# Search over biaxial strain in the (0001) plane for a specified mean nearest-neighbour distance of ScTe (NiAs type)

At what biaxial strain in the (0001) plane does ScTe (NiAs type) have a mean nearest-neighbour distance of 2.993 Å, within 0.002 Å? This is determined by calculation, using PET-OMat-S in UPET. The settings that can be calculated are 0, +1, +2 and +3 %. Values in between cannot be run.

At +1 % the result is 2.971 Å. It is known that stretching a crystal usually moves its atoms apart. As the present value is too low, the next run uses +3 %, which returns 2.993 Å. The value falls within tolerance, which concludes the search after two runs.